Target: a shortest interatomic distance of 3.118 Å for Cd (hcp), within 0.006 Å. Calculations with PBE in the unnamed code search over isotropic strain. The search is limited to runs at -3, -2.5, -2, -1.5, -1, 0, +0.5, +1.5, +2, +2.5 and +3 %.

At -1.5 %, the result is 2.984 Å. It is known that stretching the lattice lengthens the bonds. With the current value too low, the next setting is +1.5 %, giving 3.075 Å. A linear estimate from the last two runs puts the target near +2.92 %. The closest setting, +3 %, yields 3.121 Å. The result lies within tolerance, and the search is complete after three runs.